Aim: find the pressure at which HfSi3O8 (Fmm2) has a lattice parameter c of 13.5339 Å (tolerance 0.0500 Å). Method: PBEsol, run in VASP. The available settings are 0, 1.5, 3 and 6 GPa. No runs are possible between or beyond them.

Starting at 0 GPa gives 13.8620 Å. 1.5 GPa next, because the value is too high and pressure usually shortens the lattice parameters. Result: 13.7754 Å. The last two runs, joined by a straight line, meet the target at roughly 5.7 GPa. Using 6 GPa, the nearest available, gives 13.4411 Å. With the target between the values at 1.5 GPa and 6 GPa, the next run is at 3 GPa. That gives 13.6820 Å. Between 3 GPa and 6 GPa there is no further setting, and the target of 13.5339 Å sits between them. Neither result is within tolerance. Nearest: 6 GPa, giving 13.4411 Å. Interpolating linearly gives about 4.8 GPa.

Each of the runs above appears in the following table, in chronological order.

<table>
<tr><th>pressure (GPa)</th><th>c (Å)</th></tr>
<tr><td>0</td><td>13.8620</td></tr>
<tr><td>1.5</td><td>13.7754</td></tr>
<tr><td>6</td><td>13.4411</td></tr>
<tr><td>3</td><td>13.6820</td></tr>
</table>